Among 15 crystals that contain nitrogen, we look for a minimum direct gap of 6.1 eV within 0.1 eV. Candidates are run one after another with rSCAN in GPAW. Before these calculations, the crystal structures were relaxed with PBE. The candidates and their known mean atomic masses are as follows.

| candidate | mean atomic mass (u) |
|---|---|
| Al2GaInN4 (Pm) | 37 |
| Al2Ga3InN6 (P3m1) | 38 |
| GaN (wurtzite) | 42 |
| Sc2AlN3 (P-3m1) | 26 |
| AlGaBN3 (P3m1) | 25 |
| ScN (rock salt) | 29 |
| ZnSiN2 (R3m) | 30 |
| AlN (rock salt) | 20 |
| ZnIn4SiN6 (Cm) | 53 |
| Cs2Zn3SeN2 (P6/mmm) | 71 |
| ScAlN2 (P3m1) | 25 |
| Sc2GaInN4 (P-42m) | 41 |
| Al4InBN6 (P3m1) | 26 |
| GaInN2 (P3m1) | 53 |
| Al4GaBN6 (P3m1) | 23 |

The choice is guided by earlier results for crystals that contain nitrogen: where the mean atomic mass is higher, the minimum direct gap is mostly smaller.

1. First up is Sc2AlN3: 2.3 eV.
2. With the result too low, we turn to AlN, which has a lower mean atomic mass (20 u). Result: 6.1 eV.

The search is therefore over: this crystal meets 6.1 eV.